**Screen of crystals of space group R3 by band gap**

Among 12 crystals of space group R3, one with a band gap within 0.100 eV of 2.829 eV is sought. Calculations with LDA in SIESTA are run for one candidate at a time. All structures were first relaxed with PBE, and these relaxed structures were used here. For each candidate, the table gives the mean atomic mass, which is known beforehand.

| candidate | mean atomic mass (u) |
|---|---|
| Li2TaNbO6 | 38 |
| Ga3In3WO12 | 49 |
| NaLiTa2O6 | 49 |
| Si3Ge3N8 | 30 |
| AlGa3O6 | 33 |
| Fe4Te3S5 | 64 |
| KLiTaNbO6 | 42 |
| CaSc2SnO6 | 34 |
| Na2TaNbO6 | 42 |
| Co4Si3Ge | 49 |
| Li2TaAsO6 | 37 |
| Ir4Si3Ge | 116 |

Among crystals of space group R3, a higher mean atomic mass has mostly gone with a smaller band gap in earlier results, and the search uses this as a guide. First in line is Na2TaNbO6, with a band gap of 2.541 eV. That is too low, so a crystal with a lower mean atomic mass comes next: Li2TaAsO6, with 37 u. It gives 2.461 eV. This does not fit the rule of thumb: the result for Li2TaAsO6 is further from the target, showing that mean atomic mass alone does not settle it. The search continues. Since the value is below the target, a candidate with a lower mean atomic mass is chosen: Si3Ge3N8, at 30 u. Its result is 2.879 eV. That makes it the crystal sought, and the search stops after three runs.